The aim is to find the biaxial strain in the (001) plane at which the density of In2O3 (Pbcn) reaches 7.131 g/cm³, within 0.006 g/cm³. This is determined by calculations with PBE in VASP. Runs can be performed at 0, +0.5, +1 and +1.5 %, and at no other setting.

The search starts at 0 %, with a result of 7.172 g/cm³. It is known that stretching a crystal usually lowers its density. As the value was too high, the search moved to +1 %, and the result was 7.092 g/cm³.

Linear estimation from the last two runs places the target near +0.51 %. The closest available setting, +0.5 %, gives 7.132 g/cm³. This meets the target within the tolerance. In total, three runs were needed.